Search over strain along [0001] under uniaxial stress for a target density in SiC (P6_3mc)

The following runs, performed with MEAM in LAMMPS, seek the strain along [0001] under uniaxial stress that brings the density of SiC (P6_3mc) to 3.217 g/cm³, with a tolerance of 0.004 g/cm³. Calculations are available only at the following settings: -3, -2, -1 and 0 %.

The search begins at -1 %, where the result is 3.244 g/cm³.

So far the result is too high. It is known that stretching a crystal usually lowers its density. The search therefore moves to 0 %, which yields 3.216 g/cm³.

This lies within the tolerance around the target of 3.217 g/cm³, and the search ends after two runs.

If the runs are interpolated, a value of precisely 3.217 g/cm³ corresponds to a setting of approximately -0.04 %.